The target is a volume per atom of 36.874 Å³ for BaTe (rock salt). A deviation of up to 0.300 Å³ is acceptable. We change the share of Te replaced by Se and calculate with MACE-MPA-0+D3(BJ) in MACE 0.3.16. Keep in mind that only a few settings are available. They are 0, 25, 50, 75 and 100 %.

First we try 75 %. We obtain 37.652 Å³. The result is above the target. We do not yet know the direction to move. We try 50 % and get 39.353 Å³. The direction was wrong. We switch to 100 %, on the other side. This yields 35.943 Å³. The settings 75 % and 100 % are neighbours. The target of 36.874 Å³ lies between their results. Neither result is within the tolerance, though. The closer one is 75 %, with 37.652 Å³. A straight line between the two results reaches the target at about 86 %.